At which biaxial strain in the (001) plane does the strain normal to the plane of ScInN2 (P-4m2) come to 2.25 %, within 0.30 %? We answer this with PBEsol calculations in Quantum ESPRESSO. Calculations are available only at -2, -1, +1 and +2 %.

The first run, at −2 %, gives 2.83 %.
It is known that a crystal that is stretched in a plane usually gets thinner across it. As the result was too high, the search moved to −1 % and obtained 1.45 %.
Between −2 % and −1 %, two adjacent settings, the result passes through 2.25 % without either run falling within the tolerance. The search thus ends without a match. The nearest result, 2.83 %, belongs to −2 %, and interpolation places the target at about −1.6 %.